Among 11 sulfur-doped crystals, one with a maximum gap near the Fermi level of 0.82 eV, within 0.06 eV, is sought. Calculations with r2SCAN in VASP 6.6.1 are run one candidate at a time. The table below shows the change in volume per atom for each candidate. The values come from earlier calculations.

```json
[
  {"candidate": "SrMg2N2", "crystal structure": "P-3m1", "defect": "S-doped, cell of 30 atoms", "change in volume (%)": 4.15},
  {"candidate": "CsBa2PI2", "crystal structure": "P-6m2", "defect": "S-doped, cell of 24 atoms", "change in volume (%)": -2.05},
  {"candidate": "AlInSbP", "crystal structure": "R3m", "defect": "S-doped, cell of 28 atoms", "change in volume (%)": -1.33},
  {"candidate": "Sr3P4", "crystal structure": "Fdd2", "defect": "S-doped, cell of 28 atoms", "change in volume (%)": 0.57},
  {"candidate": "Al6AsP5", "crystal structure": "Cm", "defect": "S-doped, cell of 36 atoms", "change in volume (%)": -0.54},
  {"candidate": "B6AsP5", "crystal structure": "Cm", "defect": "S-doped, cell of 24 atoms", "change in volume (%)": -0.09},
  {"candidate": "Li3Bi", "crystal structure": "Fm-3m", "defect": "S-doped, cell of 32 atoms", "change in volume (%)": -2.08},
  {"candidate": "Rb2MoO4", "crystal structure": "C2/m", "defect": "S-doped, cell of 28 atoms", "change in volume (%)": 4.91},
  {"candidate": "AlCuO2", "crystal structure": "P6_3/mmc", "defect": "S-doped, cell of 32 atoms", "change in volume (%)": 4.64},
  {"candidate": "Al4Ga2As3P3", "crystal structure": "Pm", "defect": "S-doped, cell of 24 atoms", "change in volume (%)": -0.84},
  {"candidate": "Sr2In2O5", "crystal structure": "Ima2", "defect": "S-doped, cell of 36 atoms", "change in volume (%)": 2.46}
]
```

We choose candidates using a trend in earlier results for sulfur-doped crystals. In these, the maximum gap near the Fermi level is mostly larger when the change in volume per atom is larger.

The search begins with S-doped CsBa2PI2. Its maximum gap near the Fermi level is 1.57 eV.

Too high. A crystal with a smaller change in volume per atom is next. S-doped Li3Bi has -2.08 % and gives 0.78 eV.

The result is close enough to the target of 0.82 eV. This crystal is the answer, found after two runs.